Picking one of the crystals that contain zinc by its elastic constant C13

This page tracks a search through 12 crystals that contain zinc for an elastic constant C13 of 63 GPa within 3 GPa, with each candidate calculated separately in the unnamed code at the PBEsol level. From previous calculations we already know the volume per atom of each candidate. These values are listed here.

```
candidate	structure	volume per atom (Å³)
Zn3HgTe2Se2	P3m1	26.63
Zn5CdO6	P3m1	12.41
MgZnHgO3	P3m1	13.36
Zn2Cd3Te5	R3m	31.61
HfZnO3	R-3	11.44
Zn3PbTe4	P6_3mc	31.78
Mg5ZnO6	P4/mmm	9.42
ZrZn4As2P2	P4/mmm	19.20
MgZnCd2O4	P-4m2	13.81
Zn6SeS5	P-4m2	19.71
LaMg2Zn2	I4/mmm	22.32
HfZn3Ga3	R-3m	17.43
```

Since earlier results for crystals that contain zinc show that those with a larger volume per atom mostly have a lower elastic constant C13, we let the volume per atom guide which candidate comes next.

The first candidate is Zn3PbTe4, and its elastic constant C13 comes out as 36 GPa. Because the result is too low, we choose Zn3HgTe2Se2 next, whose volume per atom of 26.63 Å³ is smaller. Its value is 33 GPa. The result for Zn3HgTe2Se2 moved away from the target, against the rule of thumb, so the volume per atom is clearly not all that counts. The search continues. Because the result is too low, we choose Zn6SeS5 next, whose volume per atom of 19.71 Å³ is smaller. Its value is 63 GPa. This crystal meets the tolerance, and the search closes after three runs.